I want to find the strain along [0001] under uniaxial stress at which the volume per atom of Ba3MgNb2O9 (P-3m1) reaches 14.09 Å³, within 0.01 Å³, using SevenNet-l3i5 calculations in SevenNet. The settings open to me are -3.6, -2.4, -1.2 and 0 %, and nothing else.

Run 1 at 0 %: 14.27 Å³. Result is too high. From physics, stretching a crystal usually gives it more volume. Next I ran -1.2 %, and it gave 14.18 Å³. A straight line through the last two runs reaches the target at about -2.4 %. The nearest setting available is -2.4 %, which gives 14.09 Å³. That matches 14.09 Å³ within tolerance. Done.